### Setting the density of ZnTe (P6_422) by adjustment of biaxial strain in the (11-20) plane

For ZnTe (P6_422), the biaxial strain in the (11-20) plane is varied until the calculated density equals 6.028 g/cm³ within 0.020 g/cm³. All runs use BEEF-vdW in VASP 6.6.1. Calculations are available only at the following settings: -2.4, -1.2, 0, +1.2 and +2.4 %.

At 0 %, the initial run gives 5.849 g/cm³.
At this stage the result is too low. It is known that stretching a crystal usually lowers its density. The search therefore moves to -1.2 %, where the value is 5.937 g/cm³.
The linear estimate based on the last two runs is approximately -2.4 %. The closest setting that can be used is -2.4 %, and it yields 6.023 g/cm³.
This satisfies the tolerance, and the search is concluded.